Which of 8 crystals with the Heusler structure that contain copper has a heat capacity at 300 K of 24.00 J/(K·mol of atoms), to within 0.04 J/(K·mol of atoms)? The heat capacity at 300 K is calculated for one candidate after another with PET-OMAD-S in UPET 0.3.1.

Listed here is mean nearest-neighbour distance for the candidates, as found in earlier calculations.

<table>
<tr><th>candidate</th><th>mean nearest-neighbour distance (Å)</th></tr>
<tr><td>Al2NiCu</td><td>2.51</td></tr>
<tr><td>Y2ZnCu</td><td>3.01</td></tr>
<tr><td>HfZnCu2</td><td>2.64</td></tr>
<tr><td>ZrAlCu2</td><td>2.67</td></tr>
<tr><td>LiAlCu2</td><td>2.52</td></tr>
<tr><td>TiAlCu2</td><td>2.58</td></tr>
<tr><td>HfAlCu2</td><td>2.66</td></tr>
<tr><td>TiGaCu2</td><td>2.57</td></tr>
</table>

In earlier results for crystals with the Heusler structure that contain copper, mean nearest-neighbour distance and heat capacity at 300 K mostly rise together: a larger mean nearest-neighbour distance goes with a higher heat capacity at 300 K. This guides the choice.

A first calculation on LiAlCu2 yields 22.62 J/(K·mol of atoms). Too low. Next is Y2ZnCu, whose mean nearest-neighbour distance of 3.01 Å is larger, with a result of 24.74 J/(K·mol of atoms). Too high. Next is HfAlCu2, whose mean nearest-neighbour distance of 2.66 Å is smaller, with a result of 24.02 J/(K·mol of atoms). Here the result is within the tolerance around the target 24.00 J/(K·mol of atoms), so this is the crystal sought.